### Finding the strain along [110] under uniaxial stress that gives SiC (zinc blende) the required density

The question is at which strain along [110] under uniaxial stress the density of SiC (zinc blende) reaches 3.14 g/cm³, within 0.01 g/cm³. We answer it with PBE calculations in VASP. Keep in mind that the calculations are available at -3, -1.5, 0, +1.5 and +3 % and at no other settings.

The first run, at 0 %, gives 3.17 g/cm³. At this point the result is too high. It is known that stretching a crystal usually lowers its density. Following that, the next run uses +3 %, and the value there is 3.11 g/cm³.

The last two runs suggest, by a straight line, a setting of about +1.5 %. At +1.5 %, the closest available, the result is 3.14 g/cm³. That result is close enough to the target, and the search ends.